Among 12 crystals that contain germanium, one with a band gap of 1.12 eV, within 0.10 eV, is sought. Calculations with PBE0 in PySCF are run one candidate at a time. All structures come from an earlier relaxation with PBE.

The candidates and their known mean atomic masses are listed below.

```
candidate	structure	mean atomic mass (u)
SiGe	Pnma	50
Si7Ge	P-43m	34
SiGe2C3	P3m1	35
GeSnO4	F-43m	43
Ge3As4	P-43m	74
CdGePN	P3m1	58
GePb3S4	P4/mmm	103
GeCO4	F-43m	25
Si3Ge5	P3m1	56
SiGe7	P-43m	67
SiGe7	P3m1	67
GeSnO4	Cmmm	43
```

Earlier results for crystals that contain germanium show a trend. Those with a higher mean atomic mass mostly have a smaller band gap. We use this to guide the choice.

1. First, Si3Ge5 is calculated. The result is 1.55 eV.
2. This is too high, so the next candidate has a higher mean atomic mass: CdGePN, with 58 u. It gives 1.79 eV.
3. This goes against the rule of thumb. CdGePN moved the result away from the target, so other factors besides the mean atomic mass matter. The search continues. Since the value is too high, we move to a higher mean atomic mass. The candidate is SiGe7 (P3m1) (67 u), which gives 1.13 eV.

This crystal is the one we looked for. The search ends here.